### Finding a crystal with a chosen effective electron mass among crystals of space group I4/mmm

Among 13 crystals of space group I4/mmm, one with an effective electron mass of 0.565 mₑ (tolerance 0.010 mₑ) is sought. Candidates are calculated one after the other with PBE in Quantum ESPRESSO. For each candidate, the band gap is already known from previous calculations. The values are:

| candidate | band gap (eV) |
|---|---|
| K4I2O | 1.29 |
| Li4AgCl5 | 1.83 |
| K5Br4Cl | 4.40 |
| Sr4ZrHfTi2O12 | 2.40 |
| Li2MgSb2O7 | 0.92 |
| Zr2Pb3O7 | 2.12 |
| Ba4Zr2Hf2S11O | 0.65 |
| Na5Br4Cl | 4.16 |
| La2MgO4 | 2.52 |
| Li5Br4Cl | 5.05 |
| Mg4CBr4 | 0.90 |
| Sr2CaMgF8 | 6.19 |
| Ta2PbAs2O9 | 1.87 |

In earlier results for crystals of space group I4/mmm, crystals with a larger band gap were mostly found to have a larger effective electron mass. This is taken into account when selecting the next candidate.

Starting with Mg4CBr4, we obtain an effective electron mass of 0.128 mₑ.

Since the value is too low, the next candidate is Sr2CaMgF8, with a larger band gap of 6.19 eV. Its result is 0.558 mₑ.

Since this is within the tolerance of the target, no further crystals need to be examined.